**Searching crystals of space group Amm2 that contain sulfur for a target longitudinal speed of sound**

This section searches 11 crystals of space group Amm2 that contain sulfur for a longitudinal speed of sound of 3.26 km/s within 0.06 km/s. Each candidate is calculated in turn with SevenNet-l3i5 in SevenNet. The table below lists the known mean atomic mass of every candidate.

```
candidate     mean atomic mass (u)
Zn2Cd2Te2SeS                  90.2
ZnCd2HgS4                     77.4
Cd4Te2SeS                    102.0
Zn4Te2SeS                     78.5
Ba2Fe4Se3S3                   69.3
Zn3CdTe2SeS                   84.3
CsHf2AlS5O                    69.3
Ti2SO3                        29.3
Ca2Ir2S5O                     64.1
ZnCdHg2S4                     88.4
Mn2SeSO8                      29.1
```

For crystals of space group Amm2 that contain sulfur, earlier results link a higher mean atomic mass to a mostly lower longitudinal speed of sound, and the search relies on this link. The first candidate is ZnCdHg2S4, and its longitudinal speed of sound comes out as 3.55 km/s. This is too high, so we turn to a crystal with a higher mean atomic mass: Zn2Cd2Te2SeS, with 90.2 u, which gives 3.62 km/s. Contrary to the rule of thumb, Zn2Cd2Te2SeS takes the result further from the target, which shows that the mean atomic mass is not all that counts. We continue with Cd4Te2SeS, whose mean atomic mass is higher at 102.0 u, because the last result is too high. This yields 3.27 km/s. This crystal meets the target of 3.26 km/s, and the search stops.